The task was to determine the thickness of a film with (010) faces that brings the minimum direct gap of Cd4Te3Se (Cm) to 1.295 eV within 0.040 eV. I used PBE in Quantum ESPRESSO 7.5 for this. Only the settings 4.6, 6.9, 9.2 and 11.5 Å can be run, and no values in between.

The first run, at 9.2 Å, gave 1.471 eV.

Since the value was too high and the direction was not yet known, I made a second run at 11.5 Å, obtaining 1.290 eV. With this result the target is met within the tolerance, after two runs.